Using PW91 in SIESTA 5.4.2, I calculated the Young's modulus for one candidate at a time, to find which of 12 crystals that contain phosphorus reaches 112.0 GPa within 4.0 GPa. Earlier calculations provide the mean nearest-neighbour distance for all of the candidates, which I list here.

<table>
<tr><th>candidate</th><th>mean nearest-neighbour distance (Å)</th></tr>
<tr><td>InP (zinc blende)</td><td>2.591</td></tr>
<tr><td>Cd4PTe2Br (Pmm2)</td><td>2.657</td></tr>
<tr><td>KHfPBr2 (P-6m2)</td><td>2.742</td></tr>
<tr><td>Sc2PCl3 (P4/mmm)</td><td>2.541</td></tr>
<tr><td>MgSiP2 (I-42d)</td><td>2.354</td></tr>
<tr><td>Al3P2N (I-4m2)</td><td>2.191</td></tr>
<tr><td>LaP (rock salt)</td><td>3.033</td></tr>
<tr><td>Mg3P2 (P-3m1)</td><td>2.617</td></tr>
<tr><td>AlP (wurtzite)</td><td>2.393</td></tr>
<tr><td>KMgP (P4/nmm)</td><td>2.916</td></tr>
<tr><td>BaPI (Cc)</td><td>2.931</td></tr>
<tr><td>Li3P (Fm-3m)</td><td>2.597</td></tr>
</table>

For crystals that contain phosphorus, earlier results indicate that the Young's modulus is mostly lower where the mean nearest-neighbour distance is larger. The choice of candidates followed this.

1. The search began with KMgP, which gave 51.2 GPa.
2. The result being too low, the next candidate was InP, which has a smaller mean nearest-neighbour distance (2.591 Å). It gave 79.1 GPa.
3. A linear estimate from the last two results gives a mean nearest-neighbour distance of about 2.208 Å. The closest remaining candidate is Al3P2N, with 2.191 Å, which gave 140.9 GPa.
4. A straight line through the last two results puts the target at a mean nearest-neighbour distance of about 2.378 Å. Of the candidates left, AlP comes nearest, at 2.393 Å, and it gave 114.2 GPa.

That result identifies the crystal I was looking for, and no further candidates were examined.